# Al2GaP2N (P3m1): setting the lattice parameter a by pressure

This brief seeks the pressure that brings the lattice parameter a of Al2GaP2N (P3m1) to 3.6229 Å within 0.0030 Å, using PBE in VASP. Runs can be performed only at 0, 1.5, 3 and 4.5 GPa.

First run: 3.6836 Å at 0 GPa. With the result too high and given that pressure usually shortens the lattice parameters, the search moves to 1.5 GPa: 3.6616 Å. From the last two runs, a linear estimate places the target at roughly 4.1 GPa. The run at 4.5 GPa, the nearest setting, yields 3.6216 Å. The result is close enough to the target, and no further runs are needed.

For reference, the runs are tabulated here in the sequence in which they were made.

| pressure (GPa) | a (Å) |
|---|---|
| 0 | 3.6836 |
| 1.5 | 3.6616 |
| 4.5 | 3.6216 |